I looked for the biaxial strain in the (11-20) plane at which the volume per atom of Li3P (P6_3/mmc) hits 14.935 Å³ (tolerance 0.020 Å³), using PBE in GPAW. Runs are only available at -0.5, 0, +0.5 and +1 %.

Starting at 0 %: 14.799 Å³. Stretching a crystal usually gives it more volume. With the current value too low, that points to +0.5 %, and the run there gives 14.926 Å³. Close enough to 14.935 Å³, so that ends the search after two runs.